Adjusting pressure to reach a chosen bulk modulus in AlAs (zinc blende)

This search varies the pressure for AlAs (zinc blende). The target bulk modulus is 76.33 GPa, within 0.40 GPa. Each run is a calculation with PET-OMAD-S in UPET 0.3.1. Calculations can be done at 0, 0.5, 1, 1.5 and 2 GPa and at no other setting.

Start at 1.5 GPa. The run gives 73.98 GPa. Too low. With one run, the way to go is unclear. The second run, at 2 GPa, gives 76.21 GPa. The target 76.33 GPa is met within the tolerance. The search ends here.